Matching a wanted minimum optical phonon frequency in MgGeAs2 (I-42d) by changing the pressure

You want to know what pressure brings the minimum optical phonon frequency of MgGeAs2 (I-42d) to 66 cm⁻¹, give or take 1 cm⁻¹. I find out with r2SCAN in the unnamed code. Keep in mind that the setup allows 0, 1.5, 3 and 4.5 GPa and nothing else.

My first run is at 0 GPa. It gives 77 cm⁻¹. The first run was made at an extreme of the available settings, and the value obtained was too high. Only the settings on one side therefore remain, and 1.5 GPa is taken next. It gives 74 cm⁻¹. Drawing a straight line through the last two results, I expect the target near 5.5 GPa. I run the nearest available setting, 4.5 GPa, and get 66 cm⁻¹. That result is close enough to 66 cm⁻¹, and the search ends after three runs.

Here are all of those runs in one table, in the order I made them.

| pressure (GPa) | min. optical phonon at Γ (cm⁻¹) |
|---|---|
| 0 | 77 |
| 1.5 | 74 |
| 4.5 | 66 |